To find which of 10 crystals of space group C2/m reaches a band gap of 1.429 eV to within 0.200 eV, candidates were calculated in turn using HSE06 as implemented in the unnamed plane-wave code. The crystal structures used in these calculations had previously been relaxed with PBEsol.

For all candidates, the mean atomic mass is known beforehand, as shown below.

<table>
<tr><th>candidate</th><th>mean atomic mass (u)</th></tr>
<tr><td>CsAg3S2</td><td>87</td></tr>
<tr><td>Sc3AlGa2N6</td><td>32</td></tr>
<tr><td>ScAlN2</td><td>25</td></tr>
<tr><td>Ca2Mg4Te3S3</td><td>55</td></tr>
<tr><td>MgTiO3</td><td>24</td></tr>
<tr><td>TaAlO4</td><td>45</td></tr>
<tr><td>Ti2NiSe2S2</td><td>54</td></tr>
<tr><td>Sc2O3</td><td>28</td></tr>
<tr><td>Li2GaInO4</td><td>33</td></tr>
<tr><td>Li2CO3</td><td>12</td></tr>
</table>

For crystals of space group C2/m, earlier calculations indicate that the band gap is mostly smaller where the mean atomic mass is higher. The search made use of this.

The search begins with Li2CO3, which gives 6.508 eV. The result lies above the target, and the search moves to a higher mean atomic mass. For Ca2Mg4Te3S3 (55 u) the calculation yields 2.177 eV. As the value is above the target, CsAg3S2 is chosen next for its higher mean atomic mass of 87 u, and it gives 1.367 eV. Its result meets the target of 1.429 eV within the tolerance, which identifies it as the crystal sought.